The task is to find the biaxial strain in the (0001) plane at which Si5Ge2Sn (P3m1) has a density of 3.839 g/cm³, within 0.010 g/cm³. I use r2SCAN calculations in VASP 6.6.1 for it. The available runs cover -1.6, -0.8, 0, +0.8 and +1.6 %, with nothing in between.

Starting at 0 %, I get a value of 3.759 g/cm³. So far the value comes out too low. I choose -0.8 % next because stretching a crystal usually lowers its density, and it gives 3.808 g/cm³.

Going by a straight line through the last two points, the target lies at about -1.31 %. So I take -1.6 %, the nearest setting, which gives 3.856 g/cm³. Although 3.839 g/cm³ falls between the results for the neighbouring settings -1.6 % and -0.8 %, neither of them comes within the tolerance, so the search ends without a match. Of the two, -1.6 % comes closest with 3.856 g/cm³, and interpolating linearly between them puts the target near -1.32 %.

The table below lists all the runs I describe above, in the order I ran them.

<table>
<tr><th>strain (%)</th><th>density (g/cm³)</th></tr>
<tr><td>0</td><td>3.759</td></tr>
<tr><td>-0.8</td><td>3.808</td></tr>
<tr><td>-1.6</td><td>3.856</td></tr>
</table>